**Tuning the lattice parameter a of TiRu (CsCl type) by share of Ti replaced by W**

The share of Ti replaced by W is sought at which the lattice parameter a of TiRu (CsCl type) comes to 3.0476 Å, to within 0.0006 Å. Runs use PET-OMAD-S with UPET. Calculations are available only at 0, 6.25, 12.5 and 25 %.

Starting at 12.5 %, the run gives 3.0503 Å. The value lies above the target, and a probe at 0 % follows to find the direction. It returns 3.0439 Å. A straight line through the last two runs reaches the target at about 7.2 %. The nearest available setting, 6.25 %, gives 3.0476 Å. This value is close enough to 3.0476 Å, so no further runs are needed. Total: three runs.

The table below gives every run in the order it was made.

| share replaced (%) | a (Å) |
|---|---|
| 12.5 | 3.0503 |
| 0 | 3.0439 |
| 6.25 | 3.0476 |